Which of 12 gallium-doped crystals has a substitution energy of 0.411 eV, within 0.030 eV? Candidates are calculated one by one with MACE-MPA-0 in MACE 0.3.16. Candidates and their change in volume per atom, from earlier calculations:

```
candidate      crystal structure                                                              defect  change in volume (%)
MgZnO2                      R-3m  Ga-doped, +1% biaxial strain in the (0001) plane, cell of 28 atoms                   0.5
AlMoB                       Cmcm                                          Ga-doped, cell of 30 atoms                   0.1
TaNbWSi6                      P2                                          Ga-doped, cell of 36 atoms                   0.5
Zn3Hg3Te2Se3S               P31m                                          Ga-doped, cell of 36 atoms                   0.6
SiGe2SnO8                   Cmm2                                          Ga-doped, cell of 24 atoms                   0.7
ZrSiC2                       R3m                                          Ga-doped, cell of 28 atoms                   1.3
Al6Ge5                      R-3c                                          Ga-doped, cell of 66 atoms                   0.0
Hf4Al3                    P6/mmm                                          Ga-doped, cell of 28 atoms                  -0.3
Hf2ZnCuSi4                 P-4m2                                          Ga-doped, cell of 32 atoms                   0.3
SrYPb6                     Fm-3m                                          Ga-doped, cell of 32 atoms                  -0.9
CaAl2                cubic Laves                                          Ga-doped, cell of 24 atoms                  -0.3
CoNiSi4                   P4/mmm                                          Ga-doped, cell of 24 atoms                   3.5
```

Among gallium-doped crystals, those with a larger change in volume per atom mostly have a higher substitution energy, according to earlier results. The choice follows that. To begin, Ga-doped Hf4Al3 was calculated. It gives -0.137 eV. To bring the value up, the next candidate has a larger change in volume per atom: Ga-doped Hf2ZnCuSi4 (0.3 %). It returns 0.063 eV. Joining the last two results by a straight line points to a change in volume per atom of roughly 1.3 %. Ga-doped ZrSiC2 lies nearest with 1.3 % and yields 0.395 eV. This is the crystal that was looked for.